At which biaxial strain in the (100) plane does the band gap of KNbO3 (Amm2) reach 3.93 eV, within 0.02 eV? Calculations with HSE06@PBE in GPAW 26.7.0 answer this. Before these calculations, all structures were relaxed with a different method, PBEsol. Runs can only be done at -1, 0, +1 and +2 %. Nothing in between is available.

Starting at 0 %, the calculation returns 3.80 eV.

The value is below the target. To find the direction, a second run is made at +1 %, giving 3.94 eV. That is close enough to the target of 3.93 eV, so the search stops here after two runs.